We look for the share of V replaced by Cr that brings the density of V (bcc) to 7.33 g/cm³ within 0.06 g/cm³, using PBEsol in Quantum ESPRESSO 7.5. Only 0, 25, 50 and 75 % are available as settings for the runs.

The first run, at 25 %, gives 6.86 g/cm³. That is too low, and one run does not show which way to go, so we try 50 %. It gives 7.17 g/cm³. That moves toward the target but falls short, so the next run is at 75 %, which yields 7.47 g/cm³. No available setting meets the tolerance. The neighbours 50 % and 75 % bracket the target 7.33 g/cm³, and 75 % comes closest with 7.47 g/cm³. Linear interpolation between them puts the target at about 63 %.